## Finding the right uniaxial strain along x for a chosen band gap in HfS2 (CdI2 type)

At what uniaxial strain along x does the band gap of HfS2 (CdI2 type) reach 0.29 eV, to within 0.01 eV? Calculations with PBEsol in the unnamed code answer the question. Only certain settings are open to the calculations here, namely -2, 0, +1, +1.5 and +2 %.

Starting at 0 %, we obtain 0.45 eV.
This is above the target, but one run alone cannot say in which direction to move. A second run at +1.5 % gives 0.50 eV.
The last change made matters worse, so we switch to the other side and run at -2 %. The result is 0.29 eV.
That is within the tolerance, so the search stops here.